### A crystal with the target formation energy among crystals that contain lithium

The aim of this search is a formation energy of -0.9586 eV/atom within 0.0600 eV/atom among 10 crystals that contain lithium. The formation energy of each candidate was calculated individually with PBEsol in CP2K.

The table below gives the mean nearest-neighbour distance of every candidate, taken from earlier calculations.

```
candidate    structure  mean nearest-neighbour distance (Å)
Li2CO3        P6_3/mmc                                 1.62
NaLiGeTeO6          R3                                 1.98
K2Li2HfTiN4      I-42m                                 2.16
Li3Sb            Fm-3m                                 2.83
LiZnPS4            I-4                                 2.15
KLiTa2O6           R32                                 2.07
Li2AgBi        Heusler                                 2.88
K2LiF6           P-62m                                 2.22
Li6SiTe           Pmmm                                 2.50
LiInO2        P6_3/mmc                                 1.88
```

Earlier results for crystals that contain lithium show that those with a larger mean nearest-neighbour distance mostly have a higher formation energy. I used this to guide the choice of the next candidate. Starting with Li2AgBi, I obtain -0.3353 eV/atom. To bring the result down, I turned to Li6SiTe, which has a smaller mean nearest-neighbour distance of 2.50 Å. Its result is -0.3199 eV/atom. Against the rule of thumb, Li6SiTe moved the result away from the target. The mean nearest-neighbour distance evidently does not determine the outcome alone, and the search continued. To bring the result down, I turned to K2Li2HfTiN4, which has a smaller mean nearest-neighbour distance of 2.16 Å. Its result is -0.9982 eV/atom. With this result, the crystal meets the target value -0.9586 eV/atom, and no further candidates were needed.